Search among crystals that contain tin for a given volume per atom

This experiment searches 12 crystals that contain tin for a volume per atom of 31.17 Å³, with a tolerance of 0.80 Å³. The volume per atom of each candidate is obtained separately with PBEsol in VASP.

Below is the known mean atomic mass of every candidate.

```
candidate,mean atomic mass (u)
SnPb3TeSe2S (Pmmm),132.2
CuSn8Sb (C222),113.5
ZnSnO3 (R3m),46.4
Sn2Pb2Se3S (I4/mmm),115.1
Cs2GeSnBr6 (P4/m),93.7
Sn2Pb2Te3Se (I4/mmm),139.2
Sc2Ni2SnS (R3m),59.7
Fe2SnPbO6 (R3),53.4
LaTaSn2O6 (Fm-3m),65.3
Zr3Sn (Fm-3m),98.1
Si7Sn3C2 (P3m1),48.1
In3AgSn (Cm),114.2
```

Earlier results for crystals that contain tin show that those with a higher mean atomic mass mostly have a larger volume per atom. This guides the choice of candidates. The first candidate is Zr3Sn, and its volume per atom comes out at 21.38 Å³. This is too low, so a crystal with a higher mean atomic mass is taken next: Sn2Pb2Te3Se, with 139.2 u. It gives 31.23 Å³. That identifies the crystal in question, and the search stops here.